Identifying a crystal with a target bulk modulus among crystals of space group Cmmm that contain iridium

The task was to identify which of 16 crystals of space group Cmmm that contain iridium has a bulk modulus of 212.35 GPa within 4.00 GPa. The bulk modulus was computed successively for individual candidates with MACE-MPA-0 in MACE.

For each candidate, the formation energy is already available from earlier calculations and is given in the table below.

```
candidate    formation energy (eV/atom)
CoPdIr2Si8                        -0.42
IrRu3O8                           -1.12
Ni3IrSi8                          -0.39
Mn3Co2IrGe6                       -0.18
Co2IrRuSi8                        -0.43
Co5Ir                              0.04
PdIr3Si8                          -0.43
Cu3Ir                              0.07
Ir3O8                             -0.65
Ir3RuSi8                          -0.45
Mn3CoIr2Ge6                       -0.14
Al4CoIr                           -0.55
YCoIr4                            -0.27
RhIr3O8                           -0.95
IrSnO4                            -1.29
RhIrO4                            -0.95
```

Earlier results establish a tendency within crystals of space group Cmmm that contain iridium: those with a higher formation energy mostly have a lower bulk modulus. The candidates were chosen with this in mind. The calculation for IrRu3O8, taken first, gives 241.42 GPa. With the value above the target, the search moved to Ir3O8, a crystal with a higher formation energy (-0.65 eV/atom), which gives 242.53 GPa. The value for Ir3O8 departs further from the target, against the expected trend, so the formation energy evidently does not determine the outcome alone. With the value above the target, the search moved to YCoIr4, a crystal with a higher formation energy (-0.27 eV/atom), which gives 214.25 GPa. This crystal thus satisfies the target of 212.35 GPa within the tolerance and is the one sought.